**Matching a target effective electron mass within crystals that contain gallium**

I search 11 crystals that contain gallium for an effective electron mass of 0.41 mₑ ± 0.02 mₑ, calculating one candidate after another with TPSS in VASP 6.6.1. Structures had been relaxed with PBE prior to these runs.

The table below lists the band gap of every candidate, taken from earlier calculations.

| candidate | structure | band gap (eV) |
|---|---|---|
| ScGaIn2O6 | R3 | 2.333 |
| AlGaInAs3 | Imm2 | 0.437 |
| Al2Ga3As4P | R3m | 1.019 |
| Al3GaB2N6 | P3m1 | 2.375 |
| AlGa3As2P2 | R3m | 1.113 |
| MgScGaO4 | R3m | 3.213 |
| LaYGa2O6 | P4/mmm | 3.052 |
| AlGa2InAs4 | Cm | 0.385 |
| Zn3Ga2O6 | R3m | 0.933 |
| LuAl2GaO6 | R3 | 4.149 |
| YGa2B3N6 | P3m1 | 0.903 |

Among crystals that contain gallium, a larger band gap has mostly gone with a larger effective electron mass in earlier results. This guides which candidate I try next. First, Zn3Ga2O6: 0.17 mₑ. Too low. I pick AlGa3As2P2, with a larger band gap of 1.113 eV, and get 0.09 mₑ. The run for AlGa3As2P2 goes against the tendency. Other factors besides the band gap matter. Since the value falls short, I move to a larger band gap and choose ScGaIn2O6 (2.333 eV). The result is 0.27 mₑ. From a straight line through the two latest results, the target lies near a band gap of 3.282 eV. MgScGaO4, with 3.213 eV, is closest and gives 0.40 mₑ. This crystal meets the target, which ends the search after four runs.